The aim here is to find the pressure at which the density of MgAgAuSn (F-43m) reaches 9.964 g/cm³, within 0.020 g/cm³. This is done with calculations using PBEsol in ABINIT 10.8.3. No settings other than 0, 1.5, 3 and 4.5 GPa can be used in the calculations.

The first run, at 0 GPa, gives 9.794 g/cm³.

At this stage the value is too low. Since pressure raises the density, the search moved to 1.5 GPa, and the calculation there gave 9.961 g/cm³.

The result is within the tolerance, so the search is complete after two runs.